Target: a transverse strain of 0.340 % for VPt (Pmma), within 0.030 %. The setting varied is strain along [010] under uniaxial stress, and each run is carried out with PBEsol in the unnamed plane-wave code. Calculations can be carried out only at -1.6, -0.8, +0.8 and +1.6 %, so any answer is restricted to these settings.

The search begins with a run at +0.8 %. The result is -0.168 %. At this point the result is too low. It is known that a crystal that is stretched in one direction usually shrinks across it, so the search moves to -0.8 %, obtaining 0.162 %.

The last two runs, joined by a straight line, point to about -1.66 %. Running at the nearest available setting, -1.6 %, gives 0.350 %. As this falls within the tolerance, the search is complete after three runs.